A search among crystals that contain lanthanum for a given effective hole mass

Which of 10 crystals that contain lanthanum reaches an effective hole mass of 2.202 mₑ, within 0.070 mₑ? Each candidate is calculated in turn with PBE in VASP 6.6.1. The calculations start from structures relaxed earlier with PBEsol.

The table below lists the minimum direct gap of every candidate, taken from earlier calculations.

| candidate | minimum direct gap (eV) |
|---|---|
| La4Y2O9 (R3) | 4.128 |
| LaYTa2O8 (C2) | 4.114 |
| LaYAl2O6 (I-42m) | 3.703 |
| LaTaSi2O8 (I-4m2) | 3.228 |
| LiLa4AuO8 (Cmmm) | 1.775 |
| LaTaSn2O6 (Pmm2) | 1.317 |
| LaSc2S4Br (P4/mmm) | 0.764 |
| LaNbO4 (Cmmm) | 2.417 |
| KLaC2O6 (Pmn2_1) | 3.954 |
| La2ReO5 (P4/n) | 0.847 |

Since earlier results for crystals that contain lanthanum mostly pair a larger minimum direct gap with a larger effective hole mass, the search is steered accordingly. For LaSc2S4Br, the first candidate, the effective hole mass comes out as 0.623 mₑ. Since the result is too low, LaTaSi2O8 is taken next, with its larger minimum direct gap of 3.228 eV. It gives 1.264 mₑ. This result is too low, so a crystal with a larger minimum direct gap is taken next: La4Y2O9, with a minimum direct gap of 4.128 eV. It gives 2.478 mₑ. A linear estimate from the last two results places the target near a minimum direct gap of 3.923 eV. The closest remaining candidate is KLaC2O6 (3.954 eV), which gives 2.181 mₑ. The result meets the target of 2.202 mₑ within the tolerance, so this is the crystal sought.